The question to be answered is which of 13 films with (001) faces that contain sulfur has an electron affinity of 4.375 eV, within 0.100 eV. The electron affinity is calculated for one candidate at a time with HSE06@PBE in GPAW. Prior to these calculations, each crystal structure was relaxed with PBEsol. Earlier calculations give the band gap of the candidates, which is tabulated below.

| candidate | crystal structure | film | band gap (eV) |
|---|---|---|---|
| SrS(001) | rock salt | 12.0 Å | 3.543 |
| PdPtSe2S2(001) | P2_1/c | 11.2 Å | 0.452 |
| CdBiS2Cl(001) | Pnma | 6.3 Å | 2.069 |
| TaAgS3(001) | Pnma | 12.3 Å | 1.425 |
| Zr3Hf3S4O8(001) | – | 8 Å, S at the surface | 3.361 |
| Na2CdSnS4(001) | I-42m | 6.6 Å | 1.451 |
| SnS2(001) | Fd-3m | 7.8 Å | 1.947 |
| Ca3Mo3S4O8(001) | – | 8 Å, S at the surface | 2.903 |
| InS(001) | Pnnm | 3.9 Å | 2.102 |
| Na3AsS4(001) | I-43m | 17.5 Å | 2.685 |
| Pb2P2S7(001) | C2 | 21.8 Å | 2.793 |
| Na2S(001) | Pnma | 8.3 Å | 2.835 |
| KNa2SbS4(001) | I-42m | 11.7 Å | 3.324 |

Earlier results for films with (001) faces that contain sulfur show a tendency for a larger band gap to go with a smaller electron affinity, and this tendency guides the search.

The first candidate chosen is SrS(001). Its electron affinity is calculated as 1.711 eV.

Since the result falls short of the target, the next candidate should have a smaller band gap. Na2CdSnS4(001) is chosen (1.451 eV), and 5.663 eV is obtained.

From a linear estimate based on the last two results, the target should be met at a band gap near 2.133 eV. The closest candidate left is InS(001), with 2.102 eV, for which 3.827 eV is obtained.

A straight line through the last two results puts the target at a band gap of about 1.908 eV. Of the remaining candidates, SnS2(001) comes nearest (1.947 eV), and it gives 4.649 eV.

The value lies above the target. A candidate with a larger band gap is therefore needed, and CdBiS2Cl(001), with 2.069 eV, is calculated, giving 4.043 eV.

On the basis of the results obtained and the rule used to guide the search, the required crystal is expected to have a band gap between 1.947 eV and 2.069 eV. None of the candidates not yet calculated falls within this interval. The closest value found is that of SnS2(001), 4.649 eV, and the search is therefore ended after five runs.